Here we search for the pressure that gives K2ZrMoO6 (P4/mmm) a density of 4.47 g/cm³, to within 0.01 g/cm³. The calculations are done with PET-OMat-S, using UPET 0.3.1. Before we look for an answer, keep in mind that calculations can only be run at a fixed set of settings, namely 0, 2, 4, 6 and 8 GPa.

We begin at 0 GPa. This first run gives 4.40 g/cm³.

Let us use what we know from physics. The current value is too low, and pressure raises the density. That points us toward 4 GPa, and the calculation gives 4.53 g/cm³.

A linear estimate from the last two runs puts the target at about 2.2 GPa. The nearest setting we can use is 2 GPa, which gives 4.47 g/cm³.

With 4.47 g/cm³ at 2 GPa, we have met the target of 4.47 g/cm³. The search took three runs.